This section searches 11 crystals of four elements for a volume per atom of 14.63 Å³, with a tolerance of 0.50 Å³. The volume per atom of each candidate is computed in turn with the unnamed code at the PBEsol level. Known values of mean atomic mass for each candidate are given in the table.

```
candidate   structure  mean atomic mass (u)
SrAlGaSe4      P4/nbm                    71
AlGa2InO6          R3                    38
AlGaPN             Pm                    35
Lu2WMoO8         Immm                    63
MgHg3S2O2        P3m1                    90
MgCdHg3Se5       Imm2                   113
Eu3Zn6As5P       P31m                    84
InTlSbN          P3m1                   114
NaLiAg2Cl4       Pmm2                    48
LuCrAsS        P4/nmm                    83
AlGa3As3N        P3m1                    59
```

For crystals of four elements, earlier results indicate that the volume per atom is mostly larger when the mean atomic mass is higher. This rule guided the next choice.

AlGa3As3N is calculated first. Its volume per atom is 19.77 Å³. The value is above the target, and AlGaPN, with a lower mean atomic mass of 35 u, is tried next. It gives 14.92 Å³. The search ends here, as this crystal fits the target. In total, two runs were made.